The goal is a lattice parameter a of 2.8282 Å for LiAlO2 (R-3m), within 0.0060 Å. The setting varied is the share of Al replaced by Ga. Calculations use MACE-MPA-0 in MACE. Only the settings 0, 33.3, 66.7 and 100 % are available for runs.

Run one uses 33.3 %. It yields 2.8660 Å. Since the value is too high, the setting has to change. Which way to change it is unknown after one run. The run at 66.7 % gives 2.9027 Å.

The change moved the value away from the target. The next run therefore goes the other way, to 0 %. It gives 2.8299 Å. This value lies within the tolerance. The search is complete after three runs.